Among 13 crystals of space group C2/m, one is sought whose volume per atom equals 12.3 Å³, to within 0.3 Å³. Candidates are calculated one after another with PBEsol, using the unnamed plane-wave code.

The table below gives the mean atomic mass, known in advance, for every candidate.

```
candidate  mean atomic mass (u)
Bi7Br3                   170.26
VMoSi4                    43.21
W7Mo                     172.85
TaPt5                    192.73
EuZrC4                    48.54
Hf2Nb4C3                  84.96
InB2N3                    29.74
CrPtO2                    69.77
LaGaO3                    51.33
LuScGa6N8                 46.89
Mg5Sn2O7                  33.64
Ca2LaTaO6                 49.60
Hf2Cu                    140.18
```

Earlier results for crystals of space group C2/m show that those with a higher mean atomic mass mostly have a larger volume per atom, and this tendency guides the choice of candidates.

The initial candidate, Bi7Br3, gives a value of 32.9 Å³. This result is too high, so a crystal with a lower mean atomic mass is taken next: InB2N3, whose mean atomic mass is 29.74 u. It gives 11.8 Å³. Joining the last two results by a straight line indicates a mean atomic mass of roughly 33.07 u for the target. The nearest remaining candidate is Mg5Sn2O7 (33.64 u), which gives 12.3 Å³. The value lies within the tolerance of the target, and the crystal sought has been identified after three runs.